**Matching a target maximum zone-centre phonon frequency without LO shift within a set of crystals of space group P-62m**

This search asks which of 10 crystals of space group P-62m reaches a maximum zone-centre phonon frequency without LO shift of 414.0 cm⁻¹, within 9.0 cm⁻¹. The maximum zone-centre phonon frequency without LO shift is computed for a single candidate at each step, with MACE-MPA-0 in MACE. Earlier work has given us the bulk modulus for all candidates, shown in the following table.

```
candidate    bulk modulus (GPa)
TiNbGe                      184
TiVGe                       156
TiTaGe                      195
Ti3Co3Si2Ge                 182
Ni6Si2Ge                    193
Ru6Si2Ge                    253
ScAgSi                       99
Sc6VTe2                      61
ThInIr                      123
CoMoGe                      217
```

For crystals of space group P-62m, earlier results suggest a simple guide: a higher bulk modulus usually comes with a higher maximum zone-centre phonon frequency without LO shift.

The search begins with TiTaGe, which gives 313.5 cm⁻¹. With the result below the target, the next choice is Ru6Si2Ge, which has a higher bulk modulus of 253 GPa. Its result is 416.6 cm⁻¹. That meets the target of 414.0 cm⁻¹, and this crystal is the one we were after.